Shortest interatomic distance of Y (hcp) as a function of uniaxial strain along z

For Y (hcp), the uniaxial strain along z is varied until the shortest interatomic distance is within 0.004 Å of 3.436 Å. The runs use PBEsol in the unnamed plane-wave code. Results can be obtained for -3, -2.5, -2, -1.5, -1, -0.5, 0, +1, +2, +2.5 and +3 %, and for no setting in between or beyond.

A first run at 0 % yields 3.489 Å.

The value so far is too high. Since stretching a crystal usually moves its atoms apart, the next setting is −2.5 %, which gives 3.433 Å. This meets the target within the tolerance. The search ends after two runs.